We want to know at which pressure the band gap of HfSnO4 (Cmmm) reaches 2.106 eV, within 0.020 eV. We answer this with PBE calculations in CP2K 2026.2. Runs are available at 0, 2.5, 5 and 7.5 GPa and at no other settings.

The first run, at 0 GPa, gives 1.988 eV. With the starting setting at the edge of what is available and its result below the target, the search can only proceed in one direction. It moves to 2.5 GPa, where the calculation returns 2.095 eV. The result is close enough to the target of 2.106 eV, and no further runs are needed.